At which biaxial strain in the (0001) plane does the density of Co10NiCu (P3m1) reach 9.17 g/cm³, within 0.02 g/cm³? Calculations with MACE-MPA-0 in MACE 0.3.16 answer this. Calculations are available only at the following settings: -1.6, -0.8, 0, +0.8 and +1.6 %.

At 0 %, the result is 8.97 g/cm³.

So far the result is too low. It is known that stretching a crystal usually lowers its density. The search therefore continues with −0.8 % and obtains 9.08 g/cm³.

Drawing a straight line through the last two results puts the target near −1.45 %. At the nearest setting, −1.6 %, the result is 9.18 g/cm³.

This lies within the tolerance of the target, so the search ends after three runs.